## Selection from crystals that contain titanium by longitudinal speed of sound

A crystal with a longitudinal speed of sound of 5.2 km/s, within 0.2 km/s, was sought among 11 crystals that contain titanium. The longitudinal speed of sound was calculated for one candidate after another with PBEsol in VASP 6.6.1.

The following table lists the mean atomic mass of each candidate, as already known:

```
candidate    structure  mean atomic mass (u)
Ca2ZrTiO6         P4mm                  31.5
TiC        zinc blende                  29.9
TiMo2           I4/mmm                  79.9
Hf3TiC4          Pm-3m                  78.9
TiAl2B6           R-3m                  18.5
TiTaW2            Pmmm                 149.1
Ti3C2N          I4/mmm                  30.3
TiSiO4            Pmmm                  23.3
BaTi2SnO6       P4/mmm                  44.8
TiPd7            Fm-3m                  99.1
Ti2VCN2         I4/mmm                  31.1
```

Among crystals that contain titanium, earlier results indicate that the longitudinal speed of sound is mostly lower where the mean atomic mass is higher. This served as a guide in the search.

1. The first calculation was done for TiTaW2 and gave a longitudinal speed of sound of 4.6 km/s.
2. To bring the result up, TiPd7 was taken next, as its mean atomic mass of 99.1 u is lower. It gave 5.2 km/s.

The tolerance is met, so this is the crystal that was being looked for.